A chosen density sought among crystals of space group R32

A crystal with a density of 6.09 g/cm³, within 0.20 g/cm³, was sought among 11 crystals of space group R32. The density was calculated for one candidate after another with PBE in CP2K 2026.2.

The following table lists the mean atomic mass of each candidate, as already known:

```
candidate  mean atomic mass (u)
Cr3Mo3Ge2                  73.6
ScInO3                     41.6
ScAlO3                     24.0
ScGaO3                     32.5
Lu2Mg                     124.7
V3CN2                      32.1
KLiNb2O6                   32.8
GaInTe3                   113.5
SrAl2PbO6                  44.5
KLiNb2Se6                  70.6
LiTa2AgO6                  57.3
```

In the search, use was made of earlier results for crystals of space group R32, which show that a higher density is mostly found together with a higher mean atomic mass.

The search was started with ScAlO3, which gave 3.86 g/cm³. Too low, so the search moved to a higher mean atomic mass, choosing KLiNb2Se6 at 70.6 u. It gave 4.71 g/cm³. Too low a result was obtained, and the next candidate, GaInTe3, was picked for its higher mean atomic mass of 113.5 u. Its result is 5.97 g/cm³. A value of 5.97 g/cm³ was obtained for GaInTe3, which meets the target of 6.09 g/cm³. Three runs were needed in all.